This section looks for the pressure that gives Si4SnC5 (R3m) a change in volume per atom of -5.4 %, allowing a tolerance of 0.2 %. The calculations were carried out with PBE in the unnamed plane-wave code. Because the available runs cover just 3, 6, 9 and 12 GPa, the question can only be answered to the resolution of these settings.

The search began with a run at 9 GPa, giving -4.3 %. The value is above the target, but with only one result the direction is unclear, so I tried 6 GPa next, which gives -3.0 %. A linear estimate based on the last two runs gives about 11.5 GPa. The nearest available setting is 12 GPa, and there the result is -5.5 %. Since this is within the tolerance, the search stopped at this point, having taken three runs.